# Longitudinal speed of sound across crystals that contain antimony and choice of a crystal with the wanted value

Using UPET with PET-MAD-S 1.6, the longitudinal speed of sound was computed candidate by candidate to find which of 9 crystals that contain antimony comes to 3.9 km/s within 0.1 km/s. The table that follows gives the mean atomic mass of each candidate, known in advance.

| candidate | structure | mean atomic mass (u) |
|---|---|---|
| Ga6SbAs5 | P31m | 76.2 |
| InBSbP | R3m | 69.6 |
| Al6SbAs3N2 | P3m1 | 44.7 |
| AlIn2Sb2As | I-4m2 | 95.8 |
| CdSb4 | P2_1/c | 119.9 |
| AlInSbAs | P3m1 | 84.6 |
| GeSn2Sb | Cm | 108.0 |
| Zn3Al3Sb2AsSe3 | Cm | 69.4 |
| Al2InBSb4 | P3m1 | 83.3 |

Among crystals that contain antimony, a higher mean atomic mass has mostly gone with a lower longitudinal speed of sound in earlier results, and the choice of candidates follows this trend. To begin, GeSn2Sb is taken, giving a longitudinal speed of sound of 3.4 km/s. Below target. Next is AlIn2Sb2As, chosen for its lower mean atomic mass (95.8 u), with the result 3.9 km/s. This crystal is therefore the one sought, and the search ends here.